The aim was to find the shear strain between [010] and [100] at which the minimum direct gap of W2MoO9 (Cmmm) reached 0.973 eV, within 0.004 eV. Calculations with PBEsol in VASP 6.6.1 were used to answer this. Calculations could be carried out only at 0, +1.12, +2.25 and +3.38 %.

At +3.38 %, the first run gave 0.908 eV. The first run sat at one end of the range of settings and fell short of the target. With settings left on one side only, +1.12 % was chosen next. It gave 0.971 eV. The tolerance was met at this point, and the search ended.